The aim is to find, among 10 crystals that contain hydrogen, a crystal with a minimum direct gap of 1.86 eV within 0.10 eV. Candidates are calculated one after another with LDA (VWN) in FLEUR. Before these calculations, all structures were relaxed with PBE. Already available for all candidates is the mean atomic mass, shown in the table.

| candidate | structure | mean atomic mass (u) |
|---|---|---|
| BaAlSiH | P3m1 | 48.4 |
| MoSnH2O6 | R-3 | 31.3 |
| FePb2H6 | Fm-3m | 52.9 |
| LuHS | P4/nmm | 69.3 |
| NaZnHCl2 | Pmmm | 32.1 |
| CaH2 | Pnma | 14.0 |
| BiHS | P4/nmm | 80.7 |
| Sr2FeH6 | Fm-3m | 26.3 |
| SrMgH4 | Cmc2_1 | 19.3 |
| ZrMoH2O6 | R-3 | 28.5 |

Earlier results indicate that, for crystals that contain hydrogen, the minimum direct gap is mostly smaller where the mean atomic mass is higher. The choice of candidates follows this pattern.

The first candidate is LuHS, and its minimum direct gap comes out as 0.23 eV. The result lies below the target. The next candidate therefore has a lower mean atomic mass: MoSnH2O6, at 31.3 u, which gives 1.88 eV. The result is close enough to 1.86 eV, so this crystal is the one the search was looking for.